Question: which biaxial strain in the (0001) plane brings the mean nearest-neighbour distance of Sc2GaInO6 (P-3m1) to 2.053 Å, within 0.002 Å? We use PBEsol calculations in VASP 6.6.1 to find out. The available settings are -2, -1, 0, +1 and +2 %. No other values can be used.

The search starts at 0 %, with a result of 2.062 Å. The value so far is too high. Since stretching a crystal usually moves its atoms apart, we move to -2 %. It gives 2.043 Å. A straight line through the last two runs reaches the target at about -0.9 %. The nearest available setting is -1 %. It gives 2.054 Å. The result is within the tolerance. The search is done.